Screening crystals of space group P4/m for a target elastic constant C33

Which of 10 crystals of space group P4/m reaches an elastic constant C33 of 476.9 GPa, within 10.0 GPa? Candidates are calculated one after another with PET-MAD-S 1.6 in UPET.

The candidates and their volumes per atom, from earlier calculations:

| candidate | volume per atom (Å³) |
|---|---|
| Li2WGeO6 | 10.06 |
| Li2WSiO6 | 9.45 |
| Li2HfWO6 | 11.51 |
| MgTi11Si8 | 15.37 |
| LuYP4C4 | 15.81 |
| Ta2Ga3 | 15.97 |
| Li2TiWO6 | 10.58 |
| LuYAl4C4 | 15.13 |
| Na2CuSbI6 | 36.57 |
| Li2WPbO6 | 12.00 |

In earlier results for crystals of space group P4/m, the volume per atom and the elastic constant C33 mostly move in opposite directions. A candidate with a larger volume per atom is therefore expected to have a lower elastic constant C33. First run: Li2WPbO6, giving 399.6 GPa. The result is below target. Next is Li2WSiO6, with a smaller volume per atom of 9.45 Å³, giving 473.8 GPa. The target is met within the tolerance, and this crystal ends the search.